Target: a density of 9.70 g/cm³ for InAuO (Cmme), within 0.06 g/cm³. The setting to vary is the pressure. All runs use PBE in the unnamed code. Settings are fixed in advance. They are 0, 1.5, 3 and 6 GPa, and runs are possible at these only.

The first run is at 0 GPa. It gives 8.40 g/cm³. The value so far is too low. It is known that pressure raises the density. The next setting is therefore 3 GPa. It gives 9.10 g/cm³. The last two runs define a straight line. It meets the target near 5.6 GPa. The run is made at 6 GPa, the nearest setting, and gives 9.70 g/cm³. The result meets the target of 9.70 g/cm³ within the tolerance. The search stops after three runs.

The runs above are summarized in the table below. They are listed in the sequence in which they were run.

```
pressure (GPa)  density (g/cm³)
0                          8.40
3                          9.10
6                          9.70
```